Here we search 11 crystals that contain aluminium for one with a maximum zone-centre phonon frequency without LO shift of 376.8 cm⁻¹, accepting a deviation of 4.0 cm⁻¹. The calculations, made one candidate at a time, use PET-OMat-S in UPET. We start from earlier calculations, which provide the mean nearest-neighbour distance of each candidate. The following table summarizes them.

| candidate | structure | mean nearest-neighbour distance (Å) |
|---|---|---|
| Al5CoNi | R3m | 2.5630 |
| MnAlIn | Fmmm | 2.6103 |
| AlGa2Sb2N | Imm2 | 2.3430 |
| Al3Ga2InSb6 | P3m1 | 2.7147 |
| AlIn7Sb2P6 | Pm | 2.5648 |
| AlGa2InSb4 | Cm | 2.7100 |
| AlGa7Au4 | Amm2 | 2.6605 |
| AlGa3BiAs3 | Pm | 2.5252 |
| TaAl12 | Im-3 | 2.7693 |
| Nb3Al7Ni2 | Fmmm | 2.6745 |
| AlGa4Sb5 | I-4 | 2.6918 |

Earlier results for crystals that contain aluminium show that those with a larger mean nearest-neighbour distance mostly have a lower maximum zone-centre phonon frequency without LO shift. We use this trend to guide our choice.

For the first run we choose AlGa7Au4, and obtain 239.7 cm⁻¹.

This is too low, so we next choose a crystal with a smaller mean nearest-neighbour distance: AlGa3BiAs3, whose mean nearest-neighbour distance is 2.5252 Å. It gives 334.5 cm⁻¹.

The result lies below the target. We therefore turn to AlGa2Sb2N, which has a smaller mean nearest-neighbour distance of 2.3430 Å, and obtain 727.0 cm⁻¹.

At this point the search has no crystal to propose. With 376.8 cm⁻¹ as the goal, the results so far and the rule we followed indicate a mean nearest-neighbour distance between 2.3430 Å and 2.5252 Å for the wanted crystal. None of the remaining candidates has a value in that range. For reference, the closest result was that of AlGa3BiAs3, at 334.5 cm⁻¹.